# Effect of biaxial strain in the plane normal to [111] on the volume per atom of TaC (rock salt), with a target value in view

Using r2SCAN in the unnamed plane-wave code, I look for the biaxial strain in the plane normal to [111] at which TaC (rock salt) reaches a volume per atom of 11.29 Å³, within 0.08 Å³. I can run calculations only at the following settings: -4.86, -1.86, -0.13, 0, +2.86, +2.94 and +4.61 %.

Starting at 0 %, I get 11.11 Å³. The value so far is too low. Since stretching a crystal usually gives it more volume, I moved to +2.86 %, which gives 11.51 Å³. I stop here without a hit. The target, 11.29 Å³, falls between the results for the adjacent settings 0 % and +2.86 %, and neither result is close enough. I record 0 % as the closest, with 11.11 Å³, and a linear estimate of about +1.287 % for the point where 11.29 Å³ would be reached.